Which pressure gives Ti2CN (P4/mmm) a density of 5.20 g/cm³? A deviation of up to 0.01 g/cm³ is accepted. The density is calculated with SevenNet-0 in SevenNet. Calculations can be done for 0, 2, 4, 6 and 8 GPa and for no other setting.

Start at 2 GPa. This gives 5.17 g/cm³.

The value so far is too low. Since pressure raises the density, the next setting is 6 GPa. It gives 5.24 g/cm³.

The linear estimate from the last two runs is about 3.7 GPa. We take 4 GPa, the nearest available, and obtain 5.20 g/cm³.

Close enough to the target of 5.20 g/cm³. The search ends after three runs.

Here are all the runs, in the order they were done.

| pressure (GPa) | density (g/cm³) |
|---|---|
| 2 | 5.17 |
| 6 | 5.24 |
| 4 | 5.20 |